**Tuning the density of LuAl3 (Cu3Au type) by biaxial strain in the (001) plane**

For LuAl3 (Cu3Au type), the biaxial strain in the (001) plane is sought that gives a density of 5.862 g/cm³ to within 0.010 g/cm³. Each setting is evaluated with PBE in CP2K. Calculations are available only at -1, 0, +1 and +2 %, so the question can be answered only for these settings.

The search begins at 0 %, where the result is 5.770 g/cm³. Given that stretching a crystal usually lowers its density, and that the present value is too low, the setting -1 % follows. Its result is 5.859 g/cm³. The result is close enough to the target value of 5.862 g/cm³, so the search ends after two runs.